The biaxial strain in the (001) plane that gives PbS (rock salt) a chosen volume per atom

The target is a volume per atom of 27.961 Å³ for PbS (rock salt), within 0.070 Å³. The setting to vary is biaxial strain in the (001) plane. Each run uses PBE in SIESTA. The settings at which a calculation may be performed are restricted to -1.5, -0.75, 0, +0.75 and +1.5 %.

The first result is 27.372 Å³. It comes from the run at 0 %. So far the result was too low. It is known that stretching a crystal usually gives it more volume. That pointed to +1.5 % as the next setting. The run gave 28.099 Å³.

Now the target is enclosed by the runs at 0 % and +1.5 %. The next setting, +0.75 %, sits between them. It gives 27.735 Å³. Between +0.75 % and +1.5 % there is no other setting. The target, 27.961 Å³, falls between their results. Neither is close enough. The best result is 28.099 Å³, from +1.5 %. Interpolating linearly gives an estimate of about +1.22 %.